The question considered is which of 15 crystals of space group R-3 reaches a volume per atom of 11.2 Å³, with a tolerance of 0.4 Å³. The volume per atom is computed candidate by candidate, with PBEsol in Quantum ESPRESSO.

For every candidate, the mean atomic mass is available in advance, as shown here.

```
candidate   mean atomic mass (u)
Si3GeO8                     23.7
Li2MgC2O6                   14.4
La2CrNiO6                   48.5
Na2VOsO6                    38.3
ScAlBi2O6                   58.6
CaSnO3                      41.4
GeSn3O8                     46.4
NbGa10Mo                    73.8
InCu6AuS4                   68.4
Ni5AuSn6                   100.2
VAuO3                       59.2
Mo6SnS8                     63.4
Li2NbBiSe6                  79.0
BaBiO3                      78.9
ZnGeO3                      37.2
```

Earlier results for crystals of space group R-3 show that those with a higher mean atomic mass mostly have a larger volume per atom. This guides the choice of the next candidate. Mo6SnS8 is taken first. Its volume per atom comes out as 17.9 Å³. The value is above the target. Next comes a crystal with a lower mean atomic mass: Si3GeO8, at 23.7 u. Its result is 7.6 Å³. On a straight line through the last two points, the target corresponds to a mean atomic mass of approximately 37.6 u. The nearest remaining crystal, ZnGeO3 (37.2 u), gives 9.9 Å³. The straight line through the two most recent results reaches the target at a mean atomic mass of about 44.8 u. GeSn3O8, whose mean atomic mass of 46.4 u is nearest, yields 10.5 Å³. A linear estimate from the last two results places the target near a mean atomic mass of 57.1 u. The closest remaining candidate is ScAlBi2O6, at 58.6 u, which yields 12.0 Å³. A straight line through the last two results puts the target at a mean atomic mass of about 52.1 u. Of the remaining candidates, La2CrNiO6 comes nearest (48.5 u) and gives 11.4 Å³. As the result falls within the tolerance, this crystal is the one the search was for.